For Ba2NaLiAs2 (P-62m), the density depends on the biaxial strain in the (10-10) plane. The aim is to find the setting that gives 4.387 g/cm³ within a tolerance of 0.010 g/cm³, and PBE calculations in GPAW 26.7.0 are used for this. Calculations can be carried out at the following settings only: -3, -1.5, 0, +1.5 and +3 %.

First, the calculation is carried out at +3 %. The result is 4.124 g/cm³. The next setting is fixed by the observation that stretching a crystal usually lowers its density. As the present value is too low, the run is made at 0 %. It gives 4.268 g/cm³. A straight-line estimate from the last two runs gives approximately -2.5 %. The nearest possible setting, -3 %, is taken, and a value of 4.391 g/cm³ results. The result agrees with the target within the tolerance, so the search is stopped after three runs.